# Searching crystals that contain hafnium for a target volume per atom

Which of 10 crystals that contain hafnium has a volume per atom of 22.930 Å³, within 0.300 Å³? I calculate the volume per atom with PBE+D3(BJ) in VASP, one candidate at a time. I already have the mean atomic mass for every candidate, as listed here.

```
candidate            mean atomic mass (u)
ZrHf3Te4Se3S (Cm)                  117.17
ZrHf2TiBr4N4 (Fmm2)                 72.64
Zr2Hf2SnS10 (P-3m1)                 65.25
HfPtTeSe3 (P3m1)                   123.01
ZrHfBr3Cl5 (P1)                     68.67
HfGeTe4 (Cmc2_1)                   126.92
ZrHfTaSe6 (P312)                   102.72
HfSeS (P6_3mc)                      96.51
Hf2Ti2BrN4Cl3 (Pm)                  57.92
ZrHfSe4 (P2_1/m)                    97.60
```

Among crystals that contain hafnium, those with a higher mean atomic mass have mostly shown a larger volume per atom in earlier results. I relied on this when selecting candidates. Starting with HfPtTeSe3, I obtain a volume per atom of 23.657 Å³. To bring the value down, I pick ZrHf3Te4Se3S, with a lower mean atomic mass (117.17 u), and get 26.369 Å³. The result for ZrHf3Te4Se3S moved away from the target, against the rule of thumb, so the mean atomic mass is not all that counts. I continue the search. To bring the value down, I pick HfSeS, with a lower mean atomic mass (96.51 u), and get 22.739 Å³. With this result, the search is complete. This is the crystal I was after.